The density of crystals that contain zirconium: a targeted search

Among 11 crystals that contain zirconium, we seek one whose density equals 6.30 g/cm³ within 0.20 g/cm³. The density is computed with PET-OMat-S in UPET 0.3.1, for a single candidate per run.

The following table gives the known mean atomic mass of the candidates.

| candidate | mean atomic mass (u) |
|---|---|
| CaZrMn4Si4 (C2/m) | 46.3 |
| ZrPt (Cmcm) | 143.2 |
| Zr2HfTi5N4 (Amm2) | 54.7 |
| BaZrP2O8 (P-3m1) | 34.9 |
| Zr2TaSiC2 (P3m1) | 69.3 |
| ZrNb2CN2 (I4/mmm) | 52.8 |
| Zr3CN2 (P-3m1) | 52.3 |
| ZrHfV2Si4 (Pmm2) | 60.5 |
| Zr2TiTaSi4 (Pm) | 65.5 |
| ZrHf2SiC2 (P3m1) | 83.4 |
| ZrTiO4 (Pnc2) | 33.8 |

To guide the choice, we rely on a trend seen in earlier results for crystals that contain zirconium: where the mean atomic mass is higher, the density is mostly higher as well.

The first calculation, for ZrPt, gives 12.32 g/cm³. That is too high, so a crystal with a lower mean atomic mass is next: Zr2TiTaSi4, with a mean atomic mass of 65.5 u. It gives 6.62 g/cm³. A straight line through the two latest points gives a mean atomic mass of about 61.1 u. The nearest candidate left is ZrHfV2Si4 (60.5 u), which gives 6.39 g/cm³. This crystal is therefore the one we were looking for, and the search ends after three runs.